### Finding the strain along [010] under uniaxial stress that gives AlGa3As3P (Amm2) the wanted mean nearest-neighbour distance

The goal is a mean nearest-neighbour distance of 2.427 Å for AlGa3As3P (Amm2), within 0.001 Å. We vary the strain along [010] under uniaxial stress and calculate each setting with PBE in VASP 6.6.1. We can run the calculations only at -1.6, -0.8, 0, +0.8 and +1.6 %.

We start at −0.8 % and get 2.432 Å. So far the result is too high. We know that stretching a crystal usually moves its atoms apart, so the next run uses −1.6 % and gives 2.427 Å. With this result inside the tolerance, the search is complete.